Our question: which of 14 crystals that contain oxygen has a Young's modulus of 192.83 GPa, within 6.00 GPa? We calculate the Young's modulus for one candidate at a time, with MACE-MPA-0 in MACE 0.3.16.

Each candidate's formation energy is known from earlier calculations. The table lists them.

```
candidate          structure  formation energy (eV/atom)
Li2Ta2CdO7            I4/mmm                     −2.5091
Ca3ZnO4                P-6m2                     −2.5939
Li3AlGa2O6                Cm                     −2.1939
MgTiTa2O8                 P2                     −3.0664
SrMgO4                P2_1/c                     −1.9015
CaHfO3      cubic perovskite                     −3.4061
ZrTeO                  P2_13                     −2.0664
MgSeO4                  Cmcm                     −1.5848
BaCaHf2O6              Fm-3m                     −3.4591
Ge3Sn9O16               C222                     −1.5904
MgGa4CdO8                R3m                     −1.9997
SrCaRh3O8                R3m                     −1.6166
CaCdC2O6              P2_1/c                     −1.9705
Ga3InO6                   R3                     −1.9018
```

For crystals that contain oxygen, past results show a trend. When the formation energy is higher, the Young's modulus is mostly lower. We let this guide the search.

We begin with CaHfO3. Its calculated Young's modulus is 224.89 GPa. Since the value exceeds the target, the next candidate should have a higher formation energy. This is MgTiTa2O8, at −3.0664 eV/atom, which yields 192.74 GPa. That is our crystal. In total we made two runs.